At what biaxial strain in the (0001) plane does the volume per atom of Pb6O (P-31c) come to 27.56 Å³ (within 0.03 Å³)? To find out, we ran MACE-MPA-0 calculations in MACE. Only a fixed set of settings is available for runs, namely -3, -2, -1 and 0 %.

We start at 0 % and get 27.78 Å³. Given that stretching a crystal usually gives it more volume, and with the last value too high, the search moves on to −1 %. That run gives 27.56 Å³. With that, the result is inside the tolerance and no further runs are needed.